Which of the 9 films with (001) faces has a net spin moment per atom of 1.18 μB, to within 0.04 μB? The net spin moment per atom is calculated for one candidate at a time with PBEsol in the unnamed code. For reference, the table below lists the mean nearest-neighbour distance of every candidate, taken from earlier calculations.

| candidate | crystal structure | film | mean nearest-neighbour distance (Å) |
|---|---|---|---|
| Co2Ni2PtRu(001) | – | 10 Å, Ru at the surface | 2.488 |
| Ti2CrN3(001) | Immm | 13.1 Å | 2.029 |
| SrVPbO4(001) | – | 13 Å, Pb at the surface | 2.102 |
| FeCo(001) | Imma | 11.9 Å | 2.391 |
| Fe2MoB4(001) | – | 12 Å, Fe at the surface | 1.933 |
| CrCoSi2(001) | P2_1 | 9.0 Å | 2.305 |
| Mn3Te2Se4(001) | – | 9 Å, Te at the surface | 2.455 |
| CrB(001) | Cmcm | 10.1 Å | 1.936 |
| HfVO4(001) | P2_1 | 9.9 Å | 1.950 |

In earlier results for films with (001) faces, crystals whose mean nearest-neighbour distance is larger mostly have a net spin moment per atom that is larger as well. This trend steers the search. The search starts with FeCo(001). Its net spin moment per atom comes out at 2.20 μB. Too high. The next choice is Ti2CrN3(001), whose mean nearest-neighbour distance of 2.029 Å is smaller, and it yields 0.35 μB. The last result is short of the target, so the search moves to CrCoSi2(001), which has a larger mean nearest-neighbour distance (2.305 Å). It returns 0.43 μB. The search ends here without a match. On the basis of the results so far and the rule guiding the search, the wanted crystal should have a mean nearest-neighbour distance between 2.305 Å and 2.391 Å, but none of the candidates not yet calculated falls in that range. The closest result was that of CrCoSi2(001), at 0.43 μB.